### Finding a crystal with a wanted electron affinity among films that contain sulfur

Which of the 10 films that contain sulfur reaches an electron affinity of 4.12 eV, within 0.08 eV? We answer this by calculating candidates one at a time with HSE06@PBE in GPAW. The crystal structures were relaxed beforehand with r2SCAN, a different method from the one used for these values. For each candidate, the band gap is known from previous calculations, as listed below.

```json
[
  {"candidate": "SrSO3(010)", "crystal structure": "P2_1/m", "film": "5.3 Å", "band gap (eV)": 5.45},
  {"candidate": "Cd3Se2S(100)", "crystal structure": "Imm2", "film": "8.6 Å", "band gap (eV)": 2.26},
  {"candidate": "LaHS(100)", "crystal structure": "P4/nmm", "film": "12.2 Å", "band gap (eV)": 1.70},
  {"candidate": "Cs2S3(100)", "crystal structure": "Cmc2_1", "film": "7.6 Å", "band gap (eV)": 2.75},
  {"candidate": "Cd2HgTe2S(010)", "crystal structure": "Imm2", "film": "8.9 Å", "band gap (eV)": 1.44},
  {"candidate": "Mg4Se3S(11-20)", "crystal structure": "P-6m2", "film": "4.5 Å", "band gap (eV)": 3.48},
  {"candidate": "MgZnSeS(11-20)", "crystal structure": "P3m1", "film": "4.0 Å", "band gap (eV)": 4.05},
  {"candidate": "TlBS3(010)", "crystal structure": "P2_1/c", "film": "5.9 Å", "band gap (eV)": 3.09},
  {"candidate": "KInS2(11-20)", "crystal structure": "R-3m", "film": "7.8 Å", "band gap (eV)": 3.37},
  {"candidate": "AgGaS2(110)", "crystal structure": "I-42d", "film": "6.1 Å", "band gap (eV)": 3.04}
]
```

Earlier results for films that contain sulfur show that those with a larger band gap mostly have a smaller electron affinity. We use this to guide the choice of candidates.

1. We started with SrSO3(010), which gives 1.29 eV.
2. The target lies higher, so we went to a crystal with a smaller band gap: Cd3Se2S(100), at 2.26 eV, which gives 4.12 eV.

This crystal meets the target within the tolerance, so no further candidates were needed after two runs.